The strain along [010] under uniaxial stress at which the density of states near the Fermi level of NbRh (Pmma) equals 1.032 states/eV per atom, to within 0.004 states/eV per atom, is found by calculations in VASP with PBEsol. Runs can be carried out at -2, -1, 0, +1 and +2 % and at no other setting.

The first run, at -2 %, gives 0.972 states/eV per atom. The first run lies at a limit of the range, and its result is too low. Only one direction is left. The run at 0 % gives 1.011 states/eV per atom. A straight line through the last two runs reaches the target at about +1.1 %. The nearest available setting is +1 %, which gives 1.032 states/eV per atom. This meets the target: at +1 %, the value is 1.032 states/eV per atom. The search took three runs.